Aim: to find which of 12 crystals of space group P-6 has a density of 10.4 g/cm³, within 0.3 g/cm³. The density is calculated with SevenNet-l3i5 in SevenNet 0.13.0, one candidate at a time. Known mean atomic mass of the candidates:

| candidate | mean atomic mass (u) |
|---|---|
| Fe3Rh3Si2Ge | 67.23 |
| Ba2CuSe3 | 95.85 |
| ZrWN2 | 75.77 |
| Mn3Ni3GeP2 | 52.83 |
| Na3Sc3Ga2N6 | 30.52 |
| Mn3Ni3AsP2 | 53.08 |
| TiNbN2 | 42.20 |
| Mn3Ni3BiP2 | 67.98 |
| Ni2Pd2SiGe | 71.82 |
| WMoN2 | 76.95 |
| Mn3Ni3SbP2 | 58.29 |
| Hf3Co3Si2Ge | 93.45 |

The choice is guided by earlier results for crystals of space group P-6: in most of them, a higher mean atomic mass is accompanied by a higher density.

Candidate 1: Mn3Ni3AsP2. Result: 7.4 g/cm³. The result falls short of the target. The next candidate therefore has a higher mean atomic mass: WMoN2 (76.95 u), which gives 11.7 g/cm³. Estimate (straight line through the last two results): mean atomic mass about 69.73 u. Nearest remaining: Mn3Ni3BiP2 (67.98 u). Result: 8.4 g/cm³. A straight line through the last two results puts the target at a mean atomic mass of about 73.42 u. Of the remaining candidates, Ni2Pd2SiGe (71.82 u) comes nearest, and it gives 9.0 g/cm³. Too low. Moving to a higher mean atomic mass, the search takes ZrWN2, whose mean atomic mass is 75.77 u, and obtains 10.5 g/cm³. That identifies the crystal in question, and the search stops here.